# Selecting from films that contain lithium by ionisation energy

We search 11 films that contain lithium for an ionisation energy of 3.0 eV, within 0.2 eV, calculating one candidate at a time with PBE in Quantum ESPRESSO. Earlier calculations provide the band gap for each of the candidates, which we collect in the table below.

```
candidate	crystal structure	film	band gap (eV)
LiZnN(110)	half-Heusler	7.0 Å	0.491
Li3Zn2SbO6(010)	C2/m	13.7 Å	2.327
LiNO2(110)	Imm2	13.9 Å	2.030
LiAgF2(110)	I-42d	3.7 Å	2.906
Li2SO4(001)	P2_1/c	8.0 Å	5.699
LiCuHBr(11-20)	R3m	7.5 Å	2.550
LiNbS3(11-20)	R3c	6.3 Å	1.141
NaLiCl2O8(010)	Amm2	6.8 Å	5.499
LiAlO2(001)	P4_12_12	6.3 Å	3.823
LiPbIO(010)	C2/m	10.1 Å	2.631
LiNbO2(11-20)	P6_3/mmc	7.3 Å	0.371
```

To decide which candidate to try, we rely on earlier results for films that contain lithium, in which those with a larger band gap mostly also have a higher ionisation energy.

LiNO2(110) is calculated first, and its ionisation energy is 6.2 eV. That is too high, so the next candidate should have a smaller band gap: LiZnN(110), with 0.491 eV, which gives 2.9 eV. We have therefore found the crystal in question and can stop here.